The question considered here is which of 10 crystals of space group P-3m1 reaches a volume per atom of 14.529 Å³ to within 0.700 Å³. Calculations in Quantum ESPRESSO 7.5 with PBE address it, candidate by candidate.

The following table lists the known mean atomic mass of each candidate.

| candidate | mean atomic mass (u) |
|---|---|
| AuSn2Sb | 139.04 |
| AlMo4P2C | 60.59 |
| CsTlBr2 | 124.27 |
| Hf4Al2CN | 99.24 |
| ZnSn2S3 | 66.50 |
| SrCd2Sb2 | 111.19 |
| Ni2HgSe3 | 92.48 |
| HfVAlC | 67.11 |
| ScInN2 | 46.95 |
| CuAuSn2 | 124.48 |

For crystals of space group P-3m1, previous results suggest that the mean atomic mass and the volume per atom tend to rise together: those with a higher mean atomic mass mostly have a larger volume per atom. This serves as a guide in the present search.

The calculation for Hf4Al2CN, taken first, gives 16.274 Å³.

The result is above the target, which points to a crystal with a lower mean atomic mass. For HfVAlC, with a mean atomic mass of 67.11 u, the value obtained is 14.452 Å³.

The result matches the target of 14.529 Å³ within the tolerance, so this crystal is identified as the one sought.